We search 10 crystals of four elements for an effective hole mass of 1.6 mₑ, within 0.1 mₑ. Candidates are calculated one by one with PBE in VASP 6.6.1.

From earlier calculations, the candidates have these band gaps:

| candidate | band gap (eV) |
|---|---|
| Hf2SiGeO8 (R3m) | 4.463 |
| Al3Ga2As2P3 (R3m) | 1.197 |
| Cs2Sn2Br3Cl3 (Amm2) | 1.099 |
| Al2GaIn2N5 (R3m) | 0.727 |
| Mg8ZnCdO10 (C2/m) | 2.620 |
| KLiTa2O6 (R3m) | 2.679 |
| Y2ZrHgO6 (P2_1/c) | 2.396 |
| CaCdSn2O6 (R3) | 1.756 |
| KLiZrN2 (P-4m2) | 1.961 |
| Y2BeP2S (P-6m2) | 1.011 |

A guide for crystals of four elements: when the band gap is larger, the effective hole mass is mostly larger. Earlier results show this.

1. Hf2SiGeO8 is tried first. Its effective hole mass is 2.1 mₑ.
2. The value is too high. Next comes KLiTa2O6, whose band gap is smaller, at 2.679 eV. It gives 1.6 mₑ.

So this crystal is the one. The search took two runs.